Finding the pressure that gives H3C5 (P2_1/c) a target band gap

For H3C5 (P2_1/c) we ask which pressure gives a band gap of 4.46 eV within 0.03 eV. The answer comes from a series of PBE0-1/3 calculations carried out in the unnamed code. The crystal structures were relaxed beforehand with a different method, HSE06+D3. The available settings are 0, 2, 4 and 6 GPa, and no others can be used for a run.

The first run, at 2 GPa, gives 4.23 eV. The value is below the target, but one run does not show the direction. So we try 6 GPa, which gives 3.92 eV.

A linear estimate from the last two runs puts the target near -1.0 GPa. We run at 0 GPa, the closest available setting, and get 4.47 eV. That is within the tolerance, and the search ends here.